## Strain along [0001] under uniaxial stress and the volume per atom of MgHgO2 (R-3m)

The task is to find the strain along [0001] under uniaxial stress that brings the volume per atom of MgHgO2 (R-3m) to 13.317 Å³. A deviation of up to 0.010 Å³ is accepted. We use PBEsol in Quantum ESPRESSO. We can compute results at -1.2, 0, +1.2 and +2.4 %, and at no other setting.

The first run, at +2.4 %, gives 13.460 Å³.

A value that is too high calls for a change of setting. Since stretching a crystal usually gives it more volume, the change went toward +1.2 %. This gave 13.382 Å³.

By a linear estimate from the last two runs, the target lies near +0.2 %. The closest setting is 0 %. Its result is 13.313 Å³.

With 13.313 Å³ at 0 %, the target is met. This took three runs.